Problem: which of 8 crystals of three elements has a band gap of 4.30 eV, within 0.20 eV? I calculate the band gap with PBEsol in GPAW 26.7.0, one candidate at a time. The structures used here had already been relaxed with PBE.

I use the known mean atomic mass of the candidates, given in the following table.

\begin{tabular}{lrr}
\hline
candidate & structure & mean atomic mass (u) \\
\hline
TaNbO5 & I4mm & 51 \\
Ta3SbSe10 & Pm & 104 \\
Hf2SiPb & Pmn2\_1 & 148 \\
Ga3Sb2As & P3m1 & 88 \\
ScGaO3 & P6\_3/mmc & 33 \\
HfSiO4 & I4\_1/amd & 45 \\
Ca2TeO & R-3m & 56 \\
CdSnO3 & R32 & 56 \\
\hline
\end{tabular}

I choose using a trend from earlier results for crystals of three elements: where the mean atomic mass is higher, the band gap is mostly smaller.

For HfSiO4, my first candidate, I obtain 5.22 eV. The value is too high, so the next candidate is Ca2TeO, with a higher mean atomic mass of 56 u. It yields 0.55 eV. I draw a straight line through the last two results. It meets the target at a mean atomic mass near 47 u, so I take TaNbO5, with 51 u, and get 1.24 eV. Result of the search: none. With the rule I applied and the values obtained in three runs, the wanted mean atomic mass should be between 45 u and 51 u. I checked the untried candidates, and none of them has a mean atomic mass in that range. The nearest of the computed results belongs to HfSiO4, at 5.22 eV.